## Selection of crystals of space group P6_322 by band gap

The aim is to identify, among 8 crystals of space group P6_322, a crystal whose band gap is 5.529 eV within 0.200 eV. Calculations with PBE in VASP 6.6.1 are performed on one candidate at a time. Each candidate's mean atomic mass has been determined previously and is shown below.

| candidate | mean atomic mass (u) |
|---|---|
| SiO2 | 20.0 |
| CO2 | 14.7 |
| NbAl5 | 38.0 |
| Co3N | 47.7 |
| LiTaO3 | 47.2 |
| TaAl5 | 52.6 |
| GeO2 | 34.9 |
| Al5W | 53.1 |

For crystals of space group P6_322, the band gap has been found in most cases to decrease as the mean atomic mass increases, which informs the selection of the next candidate.

The first candidate is LiTaO3, and its band gap comes out at 3.174 eV. The value lies below the target. The next candidate is therefore GeO2, with a lower mean atomic mass of 34.9 u, and its calculation yields 3.097 eV. The calculation for GeO2 departs from the target rather than approaching it. This indicates that other factors besides the mean atomic mass play a part. The search goes on. Since the value falls short of the target, the search turns to a crystal with a lower mean atomic mass, namely SiO2 (20.0 u). The result is 5.445 eV. The value lies within the tolerance of the target, and the crystal sought has been identified after three runs.